FeB (Pnma): the biaxial strain in the (010) plane that gives a strain normal to the plane of -1.13 % within 0.20 % is sought. Each run uses PBEsol in VASP 6.6.1. The available settings are -2, -1, +1 and +2 %, and no others can be run.

Starting at +2 %: -2.08 %.

As a crystal that is stretched in a plane usually gets thinner across it, a value that is too low calls for a step toward +1 %. That run gives -1.09 %.

Close enough to the target of -1.13 %. Search finished.